Target: a bulk modulus of 93.3 GPa within 4.0 GPa. Candidates: 11 crystals that contain zinc. Calculations: r2SCAN, the unnamed code, one at a time. The table lists the formation energy of each candidate as obtained in earlier calculations.

```
candidate   structure  formation energy (eV/atom)
Mg2Zn3CdO6         R3                       -1.96
Zn3HgSe4           Cm                       -0.67
ZnSnO3           C2/m                       -1.73
Zn2SiGeAs4        I-4                       -0.26
ZnHg3Se4           Cm                       -0.38
Zn6Se5S            R3                       -0.86
ZnO            P6_3mc                       -1.63
Zn6WO8          Fm-3m                       -1.45
ScZnAlO4         Imma                       -2.99
NaZnGe         P4/nmm                       -0.13
ZnCdHgO3         C2/m                       -1.03
```

Among crystals that contain zinc, a higher formation energy has mostly gone with a lower bulk modulus in earlier results. The choice of candidate follows this trend.

First, NaZnGe. Result: 38.1 GPa. Too low, so a crystal with a lower formation energy is next: ZnCdHgO3, with formation energy -1.03 eV/atom. It gives 94.9 GPa. This meets the target of 93.3 GPa, so the search ends with this crystal.